The question here is the pressure at which the mean nearest-neighbour distance of Hf2Sn2TeS7 (Cm) comes to 2.536 Å, within 0.002 Å. It is answered by calculations with PBEsol in VASP 6.6.1. Calculations can be done at 0, 2, 4 and 6 GPa and at no other setting.

At 0 GPa, the first run gives 2.552 Å. It is known that pressure usually brings the atoms closer together. With the current value too high, the search continues at 4 GPa, which yields 2.525 Å.

The last two runs, joined by a straight line, point to about 2.4 GPa. At 2 GPa, the nearest setting available, the result is 2.537 Å. The result lies close enough to 2.536 Å, so the search stops after three runs.